The question is at which biaxial strain in its plane the electron affinity of Bi2Te3 (single layer) reaches 4.493 eV, within 0.020 eV. I answered it with r2SCAN calculations in the unnamed plane-wave code. The choice is limited to 0, +0.75, +1.5 and +2.25 %, so any answer has to be one of those.

I started at 0 %, which gives 4.388 eV.

Too low on the first try, and that try was already at one end of the range. So the remaining candidates all lie on one side, and the next run uses +0.75 %, giving 4.507 eV.

The result is within the tolerance around the target, which ends the search after two runs.

Interpolated between the runs, the setting for exactly 4.493 eV is about +0.662 %.